**On the pressure required for a prescribed volume per atom of ZrPbSeO2 (P4/mmm)**

For ZrPbSeO2 (P4/mmm), the pressure is sought at which the volume per atom comes to 18.84 Å³, with a tolerance of 0.09 Å³. The runs are MACE-MPA-0 calculations performed in MACE. The set of settings at which runs are possible is limited to 0, 2.5, 5, 7.5 and 10 GPa.

At 2.5 GPa, the first calculation yields 19.27 Å³. The current value is too high. It is known that pressure lowers the volume per atom. The search therefore moves to 7.5 GPa, which yields 18.43 Å³. From a linear estimate based on the last two runs, the target lies at about 5.1 GPa. The next run is therefore made at 5 GPa, the nearest available setting, and gives 18.84 Å³. The target, 18.84 Å³, is thus reached within the tolerance after three runs.